## The basal-plane lattice thermal conductivity at 300 K of ZnS (P6_3mc) as a function of biaxial strain in the (0001) plane, with a search for a target value

Using PET-OMat-S in UPET, I searched for the biaxial strain in the (0001) plane that gives ZnS (P6_3mc) a basal-plane lattice thermal conductivity at 300 K of 23.06 W/(m K), within 0.70 W/(m K). I could only run the calculations at 0, +1.2, +2.4 and +3.6 %.

My first run is at +3.6 % and yields 13.65 W/(m K). The first run uses the setting at one end of the range and gives a value that is too low. Only settings on one side remain, so +1.2 % comes next. It gives 22.96 W/(m K). That is close enough to the target of 23.06 W/(m K), and the search ends here.